At which pressure does the density of FeCl3 (ReO3 type) reach 2.68 g/cm³, within 0.02 g/cm³? Calculations with PBEsol in GPAW are used to find it. The choice of setting is restricted to 0, 2, 4, 6 and 8 GPa.

The search begins at 8 GPa, which gives 2.95 g/cm³. The search moves to 4 GPa, because the value is too high and pressure raises the density. At 4 GPa the result is 2.80 g/cm³. The last two results, joined by a straight line, reach the target at about 0.8 GPa. At 0 GPa, the nearest available setting, the result is 2.62 g/cm³. A straight line through the last two runs reaches the target at about 1.3 GPa. The nearest available setting is 2 GPa, which gives 2.72 g/cm³. Between the neighbouring settings 0 GPa and 2 GPa the result passes through 2.68 g/cm³, yet neither is within tolerance. The nearer of the two is 2 GPa, giving 2.72 g/cm³. The linear estimate for the target is about 1.2 GPa.